Goal: find which of 12 single layers has an ionisation energy of 6.7 eV, within 0.1 eV. Candidates are calculated one at a time with PW91 in GPAW 26.7.0.

The table lists the band gap of each candidate as obtained in earlier calculations.

```json
[
  {"candidate": "GeI2", "band gap (eV)": 2.113},
  {"candidate": "Mg2PbBr6", "band gap (eV)": 3.397},
  {"candidate": "Mg3BrCl5", "band gap (eV)": 5.590},
  {"candidate": "InCl3", "band gap (eV)": 3.756},
  {"candidate": "WTe2", "band gap (eV)": 1.054},
  {"candidate": "AlN", "band gap (eV)": 2.883},
  {"candidate": "BN", "band gap (eV)": 4.593},
  {"candidate": "WS2", "band gap (eV)": 1.796},
  {"candidate": "BP", "band gap (eV)": 0.906},
  {"candidate": "Mg2SnBr6", "band gap (eV)": 2.980},
  {"candidate": "W3MoTe8", "band gap (eV)": 1.052},
  {"candidate": "Ge6Te5S", "band gap (eV)": 0.971}
]
```

For single layers, earlier results link a larger band gap mostly to a higher ionisation energy. The next candidate is chosen accordingly. The first candidate is AlN, with an ionisation energy of 5.4 eV. Too low. We move to a larger band gap and take BN (4.593 eV), which gives 5.9 eV. The result is below the target, so the next candidate has a larger band gap. Mg3BrCl5, at 5.590 eV, gives 8.0 eV. The search has ended without a match. The results so far and the search rule put the wanted band gap between 4.593 eV and 5.590 eV, but no untried candidate falls in that range. The closest result came from BN, with 5.9 eV.